## Selection of crystals that contain zinc with a given maximum zone-centre phonon frequency without LO shift

The aim is to find, among 13 crystals that contain zinc, one with a maximum zone-centre phonon frequency without LO shift of 322.6 cm⁻¹ within 30.0 cm⁻¹. Candidates are calculated one after the other with PBEsol in VASP 6.6.1.

The table below lists the mean nearest-neighbour distance of each candidate from earlier calculations.

```
candidate,mean nearest-neighbour distance (Å)
Zn2AlCuS4 (I-42m),2.28
ZnCuS2 (P3m1),2.26
MgZn3S4 (P-43m),2.34
RbZnF3 (cubic perovskite),2.23
K2ZnC2O6 (R-3m),1.63
Ac2ZnHg (Heusler),3.39
CsZnSb (P-6m2),3.06
ZnAl4CdO8 (F-43m),1.94
Mg5ZnO6 (P4/mmm),2.10
Mg3ZnO4 (Pm-3m),2.11
La2ZnSiO6 (P4/mmm),1.99
MgZnSe2 (P-6m2),2.51
RbZnBi (P4/nmm),3.11
```

Since earlier results for crystals that contain zinc mostly pair a larger mean nearest-neighbour distance with a lower maximum zone-centre phonon frequency without LO shift, the candidates are chosen accordingly. We start with ZnAl4CdO8, which gives 815.2 cm⁻¹. Above the target, the search moves to a larger mean nearest-neighbour distance and takes MgZnSe2 (2.51 Å). This gives 320.4 cm⁻¹. This crystal meets the target of 322.6 cm⁻¹ within the tolerance, and the search stops.